**Tuning the minimum direct gap of Li2TaPO6 (P4/m) by pressure**

At which pressure does the minimum direct gap of Li2TaPO6 (P4/m) come to 2.805 eV, within 0.010 eV? Calculations with PBE in CP2K answer this. Runs are available only at the following settings: 0, 2, 4 and 8 GPa.

Starting at 2 GPa, the calculation gives 2.646 eV. Since the result lies below the target and one run says nothing about the trend, a second run is made at 8 GPa. It yields 2.809 eV.

The run at 8 GPa, with 2.809 eV, meets the target. The search needed two runs. To hit 2.805 eV exactly, interpolation between the runs gives a setting of about 7.85 GPa.